Task: among 10 crystals of space group P3m1, find one with a longitudinal speed of sound of 5.3 km/s, within 0.1 km/s. The longitudinal speed of sound is calculated one candidate at a time with SevenNet-0 in SevenNet. Earlier calculations give the mean nearest-neighbour distance of each candidate:

```
candidate  mean nearest-neighbour distance (Å)
Mg3Se2S                                 2.5305
Be3HgS4                                 2.1387
InCoCu                                  2.5713
Zn4TeSe3                                2.5096
AlInB2N4                                1.6884
Al4Bi2SbP                               2.6066
ZrWN2                                   2.2223
AlWN2                                   1.9353
Mg3CdO4                                 2.0144
ZrSi5C6                                 1.9068
```

For crystals of space group P3m1, a larger mean nearest-neighbour distance has mostly come with a lower longitudinal speed of sound in earlier results, and the choice uses this. Starting with AlInB2N4 gives 6.9 km/s. Too high. A crystal with a larger mean nearest-neighbour distance comes next: AlWN2, at 1.9353 Å. It gives 5.3 km/s. Done in two runs: this crystal is the one that was looked for.